We search for the pressure that brings the lattice parameter c of Ni2PtSi2Ge (Pmm2) to 14.32 Å, within 0.01 Å, using r2SCAN calculations in the unnamed plane-wave code. The available settings are limited to 0, 4, 8 and 16 GPa.

Starting at 0 GPa, the result is 14.40 Å.
As the value is too high and pressure usually shortens the lattice parameters, the next run uses 4 GPa. The result is 14.36 Å.
By linear estimate from the last two runs, the target lies at about 8.0 GPa. The run at 8 GPa, the nearest setting available, gives 14.32 Å.
This satisfies the target within tolerance, and the search ends.